**Screening crystals that contain scandium for a target maximum lasting d-shell moment**

Candidates come from a set of 8 crystals that contain scandium, and PBEsol+DMFT calculations in w2dynamics 1.1.5 on the bands of Quantum ESPRESSO 7.5 give the maximum lasting d-shell moment of each in turn until one reaches 0.26 μB, within 0.02 μB. All calculations use structures relaxed beforehand with r2SCAN. DMFT describes the paramagnet at 600 K.

The following table lists the maximum instantaneous d-shell moment for each candidate, taken from earlier calculations.

```
candidate              max. instantaneous moment of a d shell (μB)
Sc3Al3Ga2Ni (P-62m)                                          0.990
ScRhTe (half-Heusler)                                        1.103
ScPdSb (half-Heusler)                                        0.735
ScPdP (half-Heusler)                                         0.794
ScTiN2 (R-3m)                                                1.382
ScMnS2 (P4/mmm)                                              4.194
Sc7Ti (P-6m2)                                                1.780
ScInPdPt (F-43m)                                             0.697
```

Earlier results for crystals that contain scandium show that those with a larger maximum instantaneous d-shell moment mostly have a larger maximum lasting d-shell moment. This guides the choice of the next candidate.

1. For the first candidate, Sc3Al3Ga2Ni, the calculation yields a maximum lasting d-shell moment of 0.00 μB.
2. The result lies below the target. We move to a larger maximum instantaneous d-shell moment and take ScRhTe (1.103 μB), which yields 0.00 μB.
3. To bring the result up toward the target, we choose a larger maximum instantaneous d-shell moment: ScTiN2 with 1.382 μB, giving 0.09 μB.
4. We next calculate Sc7Ti, whose maximum instantaneous d-shell moment of 1.780 μB lies nearest to the estimate of about 1.909 μB from a straight line through the last two results. It gives 0.55 μB.

This concludes the search with no crystal found. The data collected so far, together with the rule that steers the search, require maximum instantaneous d-shell moment between 1.382 μB and 1.780 μB for a crystal at 0.26 μB. None of the remaining candidates meets this condition. The closest case is that of ScTiN2, at 0.09 μB, and the search stops after four runs.